Finding the share of Ag replaced by Al that gives TiAg3 (P6_3/mmc) a target maximum zone-centre vibration frequency

The maximum zone-centre vibration frequency of TiAg3 (P6_3/mmc) depends on the share of Ag replaced by Al, and the task is to find the setting at which it equals 207.3 cm⁻¹ within 7.0 cm⁻¹. All calculations use PBEsol in the unnamed code. The calculations are possible at the settings 0, 33.3, 83.3 and 100 % and at no others.

The initial run is made at 100 % and gives 356.9 cm⁻¹. The search began at one of the two extreme settings, and the value obtained there was too high. This leaves only the settings on a single side as options, and 33.3 % was run next. It gave 284.3 cm⁻¹. The direction of the last step was right, but its size was not sufficient. At 0 %, further along, the calculation gives 209.5 cm⁻¹. This result lies close enough to the target, so no further runs are needed.